## A target shear modulus among crystals that contain lithium

Calculations with PET-OMAD-S in UPET are run on one candidate at a time to find which of 11 crystals that contain lithium has a shear modulus of 32 GPa, within 1 GPa. For each candidate, the volume per atom is already available from earlier calculations and is collected in the table that follows.

| candidate | structure | volume per atom (Å³) |
|---|---|---|
| LiAg | CsCl type | 15.000 |
| LiInGe | half-Heusler | 20.749 |
| LiPd2Si | Heusler | 12.618 |
| Sr2LiCBr | P4/mmm | 23.946 |
| Li3NbTe2S2 | Cmm2 | 30.494 |
| Li2NbF6 | P-31m | 10.770 |
| Li6H5F | C2/m | 7.911 |
| LiSc3Pd4 | Im-3m | 16.471 |
| Li4In2CdPd | R3m | 17.010 |
| LiAl2Pt | Heusler | 13.752 |
| LiIn2Pt | Heusler | 17.269 |

In earlier results for crystals that contain lithium, a lower shear modulus mostly appears together with a larger volume per atom, and the search used this relation to decide which candidates to calculate. The search begins with LiAl2Pt, and the calculation gives 50 GPa. Since the value lies above the target, the search moves to a larger volume per atom and takes Sr2LiCBr (23.946 Å³), which yields 26 GPa. A linear estimate from the last two results suggests a volume per atom of about 21.398 Å³. Among the crystals not yet calculated, LiInGe is the closest, at 20.749 Å³, and its result is 31 GPa. This crystal is therefore the one the search was looking for, found after three runs.